The share of Se replaced by Te at which W3MoSe3S5 (Pm) reaches the target mean nearest-neighbour distance

For W3MoSe3S5 (Pm), the mean nearest-neighbour distance is to be brought to 2.445 Å, within 0.002 Å, by varying the share of Se replaced by Te. Calculations with rev-vdW-DF2 in VASP supply the values. The accessible settings are limited to 0, 33.3, 66.7 and 100 %.

Starting at 100 %, the calculation returns 2.489 Å. A value too high at the extreme setting leaves settings on one side only. Of these, 33.3 % comes next. Its result is 2.460 Å.

The value moved toward the target without reaching it, so the search continues to 0 %. There the result is 2.445 Å. The target was 2.445 Å. This result is within the tolerance, so no further run is needed.